What strain along [001] under uniaxial stress puts the mean nearest-neighbour distance of NiSi2 (fluorite) at 2.330 Å? Within 0.001 Å is good enough. We try settings one by one with PET-MAD-S 1.6 in UPET 0.3.1. We can't pick any setting we like. We can run at -1.5, 0, +1.5 and +3 %, and only there.

Let's begin at -1.5 %. We get 2.321 Å.

Our value is too low. Because stretching a crystal usually moves its atoms apart, the next step is +1.5 %. It gives 2.330 Å. Target met. At +1.5 % the result is 2.330 Å, after two runs in total.